For 9 crystals that contain lanthanum, the heat capacity at 300 K is calculated with PBEsol in VASP 6.6.1, candidate by candidate, until one reaches 24.2 J/(K·mol of atoms) within 0.2 J/(K·mol of atoms). The following table lists the mean nearest-neighbour distance for each candidate, taken from earlier calculations.

```
candidate    structure  mean nearest-neighbour distance (Å)
CaLa3       Cu3Au type                                3.680
LaLuV2O8         I-4m2                                1.817
K3LaY2Te6         C2/m                                3.179
LaMg2      cubic Laves                                3.246
La4SbAs3         Pm-3m                                3.101
LaAlGe          I4_1md                                2.725
LaNi2B2C        I4/mmm                                1.887
LaBr3           P6_3/m                                3.063
K3La2YTe6         C2/m                                3.203
```

Earlier results for crystals that contain lanthanum show that those with a larger mean nearest-neighbour distance mostly have a higher heat capacity at 300 K. The search uses this to choose the next candidate. For K3La2YTe6, the first candidate, the result is 25.0 J/(K·mol of atoms). The result is too high, so the next candidate has a smaller mean nearest-neighbour distance: LaBr3, with 3.063 Å. It gives 24.9 J/(K·mol of atoms). Linear estimate from the last two results: a mean nearest-neighbour distance of about 2.083 Å. Nearest candidate left: LaNi2B2C, with 1.887 Å, giving 19.6 J/(K·mol of atoms). From the last two results, a linear estimate puts the target at about 2.908 Å in mean nearest-neighbour distance. Among those left, LaAlGe is nearest at 2.725 Å, and its result is 23.8 J/(K·mol of atoms). Result of the search: no match. Over four runs, the computed values together with the search rule have placed the expected mean nearest-neighbour distance between 2.725 Å and 3.063 Å, and no untried candidate is in that range. The closest value obtained is 23.8 J/(K·mol of atoms) for LaAlGe.